Which of 10 crystals of space group Cmcm has a band gap of 1.512 eV, within a tolerance of 0.090 eV? To answer this, the band gap of individual candidates is calculated in turn with PBE+rVV10L in VASP 6.6.1. Prior to these calculations, the crystal structures were relaxed with PBEsol. For all candidates, the mean atomic mass is known in advance and is given below.

```json
[
  {"candidate": "CsAuO2", "mean atomic mass (u)": 90.47},
  {"candidate": "TlAg2I3", "mean atomic mass (u)": 133.47},
  {"candidate": "Cr2WB3", "mean atomic mass (u)": 53.38},
  {"candidate": "CsCu2F3", "mean atomic mass (u)": 52.83},
  {"candidate": "CsAg2I3", "mean atomic mass (u)": 121.56},
  {"candidate": "CsCu2I3", "mean atomic mass (u)": 106.78},
  {"candidate": "CaSi", "mean atomic mass (u)": 34.08},
  {"candidate": "ZrSi2", "mean atomic mass (u)": 49.13},
  {"candidate": "RbAg2I3", "mean atomic mass (u)": 113.65},
  {"candidate": "NaAuO2", "mean atomic mass (u)": 62.99}
]
```

Among crystals of space group Cmcm, a higher mean atomic mass has generally been found to accompany a larger band gap in earlier results. The selection of candidates is guided accordingly.

As the first candidate, CaSi is calculated, yielding a band gap of 0.000 eV.

Since the result falls short of the target, the next candidate is chosen with a higher mean atomic mass. This is CsCu2I3, with a mean atomic mass of 106.78 u, and its calculation yields 2.159 eV.

The straight line defined by the last two results reaches the target at a mean atomic mass of approximately 84.99 u. The next calculation is therefore made for CsAuO2, whose mean atomic mass of 90.47 u is closest, and gives 1.636 eV.

Since the result exceeds the target, the next candidate is chosen with a lower mean atomic mass. This is NaAuO2, with a mean atomic mass of 62.99 u, and its calculation yields 1.096 eV.

None of the untried candidates has a mean atomic mass between 62.99 u and 90.47 u, which is the range that the results and the guiding rule indicate for the wanted crystal. The search is therefore closed without a result. The nearest value obtained was 1.636 eV, for CsAuO2.